Finding the right share of Ni replaced by Pd for a chosen density in FeNiB2 (Pmn2_1)

At which share of Ni replaced by Pd does the density of FeNiB2 (Pmn2_1) reach 8.40 g/cm³, within 0.06 g/cm³? Calculations with PBE in VASP can answer this. Runs were possible at a fixed set of settings only. These were 0, 25, 75 and 100 %.

We start at 0 %. The result is 7.14 g/cm³. The first run sat at one end of the range of settings, and its value was too low. That leaves only settings on one side. The next run uses 25 %. It gives 7.46 g/cm³. A linear estimate puts the target at roughly 98 %. We try 100 %, the nearest setting, and get 8.38 g/cm³. This is close enough to the target of 8.40 g/cm³. The search stops after three runs.

The table below lists every run described above, in the order they were made.

```
share replaced (%)  density (g/cm³)
0                              7.14
25                             7.46
100                            8.38
```